The task is to identify which of 9 iridium-doped crystals that contain platinum has a change in volume per atom of -0.353 % within 0.010 %. Candidates are calculated one after another with PBE, using the unnamed plane-wave code. For each candidate, the distance to the site's neighbours has been obtained in earlier calculations. These values are collected in the table below.

| candidate | crystal structure | defect | mean distance to neighbours (Å) |
|---|---|---|---|
| Cu3Pt | Cu3Au type | Ir-doped, cell of 32 atoms | 2.6204 |
| PtSi | Pnma | Ir-doped, cell of 32 atoms | 2.6679 |
| CoNiPt | P3m1 | Ir-doped, cell of 27 atoms | 2.6479 |
| Al3CoNiPt | C2/m | Ir-doped, cell of 24 atoms | 2.7350 |
| FeNi6Pt | P4/mmm | Ir-doped, cell of 32 atoms | 2.5575 |
| Fe4Ni3Pt | Cmmm | Ir-doped, cell of 32 atoms | 2.5718 |
| Fe3Co5Pt2 | P4/mmm | Ir-doped, cell of 40 atoms | 2.5270 |
| GaHg2PtPb2 | R-3m | Ir-doped, cell of 24 atoms | 2.8858 |
| Ti2AlPt2P | R3m | Ir-doped, cell of 24 atoms | 2.5418 |

The choice of the next candidate was guided by earlier results for iridium-doped crystals that contain platinum, according to which the change in volume per atom mostly falls as the distance to the site's neighbours rises.

The calculation for Ir-doped Al3CoNiPt, chosen as the first candidate, gives -0.560 %. As the value falls short of the target, a candidate with a smaller distance to the site's neighbours is chosen, namely Ir-doped PtSi (2.6679 Å), which yields -0.518 %. With the result below the target, Ir-doped Cu3Pt is selected next for its smaller distance to the site's neighbours of 2.6204 Å. This yields -0.268 %. A straight line through the last two results places the target at a distance to the site's neighbours of about 2.6366 Å. Of the remaining candidates, Ir-doped CoNiPt (2.6479 Å) comes closest and gives -0.347 %. This is within the tolerance of the target, -0.353 %, and this crystal is therefore identified as the one sought. The search ended after four runs.